# Choosing the biaxial strain in the (10-10) plane that gives V10Si3Sn3 (P-62m) a wanted density

At which biaxial strain in the (10-10) plane does the density of V10Si3Sn3 (P-62m) come to 6.83 g/cm³, within 0.01 g/cm³? This is answered with calculations in VASP 6.6.1, using r2SCAN. We can run calculations at the following settings only: -3.6, -2.4, -1.2 and 0 %.

The search starts at 0 %. The result is 6.59 g/cm³. At this point the value is too low. The relevant fact is that stretching a crystal usually lowers its density. This points to -2.4 % as the next setting. The run gives 6.78 g/cm³. The change was in the right direction. It was too small. A run further on, at -3.6 %, gives 6.83 g/cm³. The result lies within the tolerance. The search took three runs in total.